This search concerns MgZnO2 (R3m): which biaxial strain in the (10-10) plane gives a maximum zone-centre phonon frequency without LO shift of 519.57 cm⁻¹, within 2.00 cm⁻¹? Each run is a PBE calculation in VASP. The settings available for the runs are -2, -1, 0, +1 and +2 %, and no others.

The first run, at −1 %, gives 536.14 cm⁻¹. That is too high. One run does not show which way to go, so a second run follows at 0 %. It gives 527.76 cm⁻¹. From the last two runs, a linear estimate points to +1.0 %. Rounding to the nearest available setting, we run at +1 % and obtain 519.17 cm⁻¹. The value lies within the tolerance of the target, so no further runs are needed.